### Finding the share of Si replaced by Pb that gives Si3Ge4Sn (I-42m) the wanted lattice parameter a

The aim is to locate the share of Si replaced by Pb for which Si3Ge4Sn (I-42m) has a lattice parameter a of 5.681 Å, accurate to 0.030 Å, and unnamed-code calculations at the r2SCAN level serve this purpose. It should be kept in mind that the available settings are limited to 0, 33.3, 66.7 and 100 %.

The first run, at 66.7 %, gives 6.085 Å.

This value is too high, and since a single run cannot show which direction to take, a second run is made at 0 %, giving 5.686 Å. The result is therefore close enough to the target, and the search concluded after two runs.